**Selection of a crystal from crystals that contain zirconium by its density of states near the Fermi level**

We search among 8 crystals that contain zirconium for a crystal with a density of states near the Fermi level of 0.398 states/eV per atom, within 0.010 states/eV per atom. We calculate the density of states near the Fermi level for one candidate at a time with PBEsol in FLEUR MaX-R8.1. All calculations use structures that we first relax with LDA. For every candidate, the mean atomic mass is already known and appears in the table below.

```
candidate  structure  mean atomic mass (u)
ZrTa3Si4        Pmm2                    93
Zr6TiTe2       P-62m                    94
ZrVSi2        Pmn2_1                    50
Zr6MnTe2       P-62m                    95
ZrTiW2Si4       Pmm2                    77
Zr5Te2Se2       C2/m                    97
Zr3Ga3In2      P-6m2                    89
ZrTi4N5         R-3m                    35
```

Earlier results for crystals that contain zirconium show that those with a higher mean atomic mass mostly have a higher density of states near the Fermi level, and this guides the choice of candidates.

The search begins with Zr6MnTe2, which yields 0.928 states/eV per atom. The result lies above the target, which points to ZrTi4N5 with its lower mean atomic mass of 35 u. It yields 0.391 states/eV per atom. This crystal fulfils the criterion, which concludes the search.